## Mn2TeSe (P-6m2): adjusting biaxial strain in the (11-20) plane to reach a chosen mean nearest-neighbour distance

We determine the biaxial strain in the (11-20) plane for which the mean nearest-neighbour distance of Mn2TeSe (P-6m2) equals 2.7270 Å within 0.0020 Å, and we do so by running PET-OMat-S calculations in UPET. Only the settings -1, -0.5, 0, +0.5 and +1 % are open to us for calculations.

The first run, at 0 %, gives 2.7394 Å. So far the result is too high. We know that stretching a crystal usually moves its atoms apart. This points to -0.5 %, which yields 2.7264 Å. The search stops here, with two runs in total, because this value matches 2.7270 Å closely enough.